At which biaxial strain in the (001) plane does the in-plane stress of GeO2 (rutile) equal 5.80 GPa, within 0.60 GPa? MACE-MPA-0 calculations in MACE are used to answer this. Runs are available at -2, -1, +1 and +2 % and at no intermediate or further settings.

The first run, at −2 %, gives −7.48 GPa.

The result so far is too low. Since more stretching needs more tensile stress, the next run used +1 %, which gave 2.98 GPa.

A linear estimate based on the last two runs gives +1.8 %. This is rounded to the nearest available setting, +2 %, which gives 5.50 GPa.

This meets the target: at +2 %, the value is 5.50 GPa.